The task is to find the strain along [010] under uniaxial stress at which BaTiSO2 (Pm) has a volume per atom of 18.27 Å³, to within 0.01 Å³. The volume per atom is calculated with SevenNet-0 in SevenNet 0.13.0. Keep in mind that the crystal can be computed at -2.4, -1.6, -0.8 and 0 % only.

Starting at 0 %, we obtain 18.33 Å³. The value so far is too high. Since stretching a crystal usually gives it more volume, the next setting to try is −1.6 %, which gives 18.27 Å³. No more runs are needed, since this result is within the tolerance of the target.